For Ga3AsP2O12 (C2), we look for the biaxial strain in the (001) plane giving a density of 3.86 g/cm³, accepting results within 0.01 g/cm³. The calculations use r2SCAN in VASP. Runs are possible at -1.6, -0.8, 0, +0.8 and +1.6 % and at no other setting.

A first calculation at 0 % returns 3.77 g/cm³. At this point the result is too low. It is known that stretching a crystal usually lowers its density, so the search moves to -1.6 %, obtaining 3.86 g/cm³. That is within the tolerance of the target value, and no further runs are needed.